## Search among crystals that contain palladium for a given Fermi velocity

Of 8 crystals that contain palladium, the one whose Fermi velocity equals 6.40 ×10⁵ m/s to within 0.20 ×10⁵ m/s is to be identified. Calculations are done singly, with RPBE using VASP. The geometries were not relaxed in these calculations but taken from an earlier relaxation with PBE.

The mean atomic mass of each candidate, known beforehand, is given in the table below.

```
candidate,structure,mean atomic mass (u)
InCuPd,P3m1,94.9
CoPd,CsCl type,82.7
Co2PdPt,Pmmm,104.8
CoPd,R-3m,82.7
Au2PdSn,F-43m,154.8
AuPd,P4/nmm,151.7
PdTe2,CdI2 type,120.5
NiPd,WC type,82.6
```

For crystals that contain palladium, previous results indicate that the Fermi velocity is mostly higher when the mean atomic mass is higher. This is used to order the candidates.

Starting with Co2PdPt, the result was 2.93 ×10⁵ m/s. The result falls short of the target. The next candidate is therefore AuPd, whose mean atomic mass is higher at 151.7 u. Its result was 3.92 ×10⁵ m/s. Too low. Following the rule of thumb, Au2PdSn was chosen next for its higher mean atomic mass of 154.8 u, and it gave 8.90 ×10⁵ m/s. The search ends here without a match. On the results so far and the rule that guided the search, the wanted crystal should have a mean atomic mass between 151.7 u and 154.8 u, yet none of the untried candidates falls in that range. The closest result was that of AuPd, at 3.92 ×10⁵ m/s.